### Locating a wanted minimum direct gap among crystals that contain oxygen

Which of the 9 crystals that contain oxygen reaches a minimum direct gap of 4.4 eV, within 0.2 eV, follows from calculations with HSE06@PBE in GPAW 26.7.0, run for one candidate at a time. The geometries rest on a prior relaxation with PBEsol, a different method from the one used for the values.

Each candidate comes with a known mean atomic mass, given below.

```
candidate,mean atomic mass (u)
KBe2BO3F2 (R32),17.1
ZrSO (P2_13),46.4
CO2 (Fddd),14.7
WGe2O5 (C2/m),51.1
YBi2IO4 (P4/mmm),87.2
YAuSO (P3m1),83.5
SrC2N2O2 (C2/c),24.5
BaSeO4 (F-43m),46.7
In2Au2Se3O3 (C2),90.8
```

For crystals that contain oxygen, earlier results link a higher mean atomic mass to a smaller minimum direct gap in most cases. The choice of the next candidate follows this trend.

The first candidate is YBi2IO4. Its minimum direct gap is 2.9 eV. The result falls short of the target. The search moves to a lower mean atomic mass and takes YAuSO (83.5 u), which gives 2.4 eV. The result for YAuSO moves away from the target, against the rule of thumb, so the mean atomic mass does not settle the matter alone. Since the value lies below the target, the search picks WGe2O5, whose mean atomic mass of 51.1 u is lower. It gives 4.1 eV. A straight line through the last two results puts the target at a mean atomic mass of about 45.4 u. Among the remaining candidates, ZrSO comes nearest (46.4 u) and gives 4.5 eV. The crystal therefore fits the target, which ends the search.